For HfRu (CsCl type), find the share of Hf replaced by Al that gives a volume per atom of 15.28 Å³, within 0.20 Å³. Method PBEsol, program ABINIT. The settings are limited to 0, 33.3, 66.7 and 100 %.

At 0 % the result is 16.48 Å³.

Since the first run already sat at an end of the range and came out too high, the search can only move the other way. 33.3 % gives 15.42 Å³. This is within tolerance, and the search ends after two runs.